We look for the biaxial strain in the (001) plane that brings the density of LaMg (CsCl type) to 4.515 g/cm³, to within 0.004 g/cm³, calculating with PBE+D3(BJ) in CP2K. The settings available for the runs were -3, -2, -1 and 0 %, and no others.

The first run, at 0 %, gives 4.426 g/cm³. The value so far is too low. Since stretching a crystal usually lowers its density, the next setting should lie on the side that corrects this, so we try -1 %, which gives 4.457 g/cm³.

From the last two runs, a linear estimate gives about -2.9 %. We take the nearest available setting, -3 %, and obtain 4.514 g/cm³. With this result inside the tolerance, we can stop the search.